The biaxial strain in the (0001) plane is sought at which Al5GaP6 (P31m) has a volume per atom of 21.142 Å³ within 0.050 Å³. Each run is a PBE calculation in the unnamed code. Settings other than -1.6, -0.8, 0, +0.8 and +1.6 % are not available.

The search begins at 0 %, giving 20.886 Å³.

The value so far is too low. Since stretching a crystal usually gives it more volume, the next setting is +1.6 %, which gives 21.405 Å³.

By a straight line through the last two results, the target lies at about +0.79 %. Run at the nearest setting, +0.8 %: 21.144 Å³.

This meets the target within the tolerance, and no further runs are needed.